At which biaxial strain in the (001) plane does the strain normal to the plane of MgCdSn2O6 (Pmn2_1) come to -1.319 %, within 0.100 %? This question is answered here with PBEsol calculations in VASP. Only the settings -1.5, -0.75, +0.75 and +1.5 % were available for the runs.

I started with a run at -1.5 %, which gives 1.347 %. Physics gives a clear hint here: a crystal that is stretched in a plane usually gets thinner across it. With the value too high, the next setting to try was +0.75 %, and it produced -0.659 %. A linear estimate from the last two runs puts the target near +1.49 %, so I chose the nearest available setting, +1.5 %, where the result is -1.317 %. As this falls within the allowed deviation from -1.319 %, the search stopped here, having taken three runs in total.